Picking a crystal by its Fermi velocity among crystals of space group Cmmm

The task: find, among 14 crystals of space group Cmmm, a crystal whose Fermi velocity is 6.43 ×10⁵ m/s within 0.10 ×10⁵ m/s. We run PBE in SIESTA 5.4.2, one candidate at a time.

Here is the volume per atom of each candidate, as found in earlier calculations.

\begin{tabular}{lr}
\hline
candidate & volume per atom (Å³) \\
\hline
TiNbGe2 & 16.82 \\
AgW & 16.91 \\
Co2NiRu & 11.76 \\
MnMo & 13.81 \\
TaW3 & 16.65 \\
HfSi & 17.80 \\
Fe2CoNi & 11.38 \\
CuIr & 13.67 \\
Fe2CoPd & 12.71 \\
Ti2AlCu & 15.37 \\
Fe2CoCu & 11.65 \\
Fe2CoPt & 12.90 \\
TaMo & 16.92 \\
TaAl & 16.81 \\
\hline
\end{tabular}

In earlier results for crystals of space group Cmmm, the Fermi velocity was mostly higher where the volume per atom was larger. This tells us which candidate to try next.

First up is CuIr, which gives 3.94 ×10⁵ m/s.

Below the target, so a larger volume per atom is next: TaMo with 16.92 Å³. Result: 6.49 ×10⁵ m/s.

The search stops with this crystal, since it is the one we were looking for.